Finding the strain along [010] under uniaxial stress at which ZnAlInO4 (Imma) reaches a chosen volume per atom

Using the unnamed code with r2SCAN, several runs were made to find the strain along [010] under uniaxial stress at which ZnAlInO4 (Imma) has a volume per atom of 10.92 Å³, allowing a difference of 0.01 Å³. Calculations can only be carried out at the following settings: -4.5, -3, -1.5 and 0 %.

A first run is made at 0 %, and it gives 11.06 Å³.

Because stretching a crystal usually gives it more volume, and the value at this point is too high, it makes sense to move to −3 %. This run gave 10.92 Å³. With this value inside the tolerance, the search is finished.